A target bulk modulus among crystals that contain lanthanum

Which of 9 crystals that contain lanthanum has a bulk modulus of 81 GPa, within 3 GPa? To answer this, MACE-MPA-0+D3(BJ) calculations are run in MACE on one candidate after another. The following table collects the formation energy of every candidate, taken from earlier calculations.

```
candidate  structure  formation energy (eV/atom)
KLaHf2O6        Pmm2                       -3.54
LaLuNb2O8         C2                       -3.31
LaMg2TaO6       C2/m                       -3.06
LaAlAg2O4       C2/m                       -2.06
La4N2O3         Pnnm                       -2.62
LaLuTa2O8         C2                       -3.47
LaTaSn2O6        R-3                       -2.51
LaYGeI2          R3m                       -1.47
LaYTa2O8          C2                       -3.47
```

Earlier results suggest a useful rule for crystals that contain lanthanum: where the formation energy is higher, the bulk modulus is mostly lower. The search followed this rule in choosing candidates.

As a starting point, La4N2O3 is calculated, giving a bulk modulus of 90 GPa.

Since the result lies above the target, the next candidate should have a higher formation energy. This is LaTaSn2O6, with -2.51 eV/atom, and its calculation gives 79 GPa.

With this result the search is complete: this crystal is the one that was looked for, and it took two runs to find it.